### Dependence of the lattice parameter c of Al9Ru2 (P2_1/c) on pressure

The aim is the pressure that brings the lattice parameter c of Al9Ru2 (P2_1/c) to 8.84 Å within 0.01 Å. The calculations use PET-OMat-S in UPET. Calculations are available only at 0, 1.5, 3 and 6 GPa.

The first run, at 1.5 GPa, gives 8.79 Å.

It is known that pressure usually shortens the lattice parameters. As the result was too low, the search moved to 0 GPa and obtained 8.84 Å.

The result meets the target of 8.84 Å within the tolerance, ending the search after two runs.